A sequence of runs with MS2 in GPAW is carried out to identify the pressure at which the band gap of KF (rock salt) equals 7.59 eV within 0.06 eV. The settings considered here are restricted to 0, 4, 8 and 12 GPa.

An initial run is made at 0 GPa and results in 6.62 eV. The first calculation used the setting at one end of the range and gave a value below the target. The search was accordingly restricted to the remaining side, where 4 GPa yielded 7.15 eV. From a straight line through the two most recent results, the target is expected at about 7.3 GPa. The run is made at 8 GPa, the nearest available setting, and gives 7.55 eV. The result is therefore sufficiently close to the target of 7.59 eV, and no further runs were needed.